Calculations with PBE in VASP were run on 12 crystals of three elements, one at a time, to find one whose volume per atom reached 28.9 Å³ within 1.0 Å³. The table gives the known mean atomic mass of every candidate.

| candidate | mean atomic mass (u) |
|---|---|
| NaBI4 (P4/mmm) | 90.2 |
| Ta3Bi2I3 (P-3m1) | 167.7 |
| ZnGa4O2 (P-3m1) | 53.8 |
| MgSnO4 (P4/mmm) | 34.5 |
| VMo3S8 (P-3m1) | 49.6 |
| TiHO (Pmmm) | 21.6 |
| Be3Se2S (I-4m2) | 36.2 |
| Al2BN3 (P-4m2) | 17.8 |
| KMgPd3 (P4/mmm) | 76.5 |
| Ga4Sb3As (P-43m) | 89.9 |
| Cs2CdSi (P4/mmm) | 101.6 |
| Si2GeF4 (I4/mmm) | 29.3 |

The next candidate was chosen using earlier results for crystals of three elements, in which a higher mean atomic mass mostly came with a larger volume per atom.

First candidate: TiHO. Its volume per atom came out as 8.8 Å³.

Result too low. Moved to a higher mean atomic mass with Cs2CdSi (101.6 u): 46.4 Å³.

A straight line through the last two results put the target at a mean atomic mass of about 64.4 u. Of those left, ZnGa4O2 came nearest (53.8 u) and gave 15.2 Å³.

Linear estimate from the last two results: target at a mean atomic mass of about 74.8 u. Closest remaining candidate was KMgPd3 (76.5 u). Result: 22.8 Å³.

Fitting a straight line to the last two results pointed to a mean atomic mass of about 94.7 u. Next was NaBI4, with 90.2 u, the nearest available. Result: 35.0 Å³.

From a straight line through the last two points, the target lay at a mean atomic mass of about 83.3 u. Ga4Sb3As, at 89.9 u, was the closest match left, and it gave 28.4 Å³.

Its result lay within the tolerance, so this was the crystal looked for. The search ended after six runs.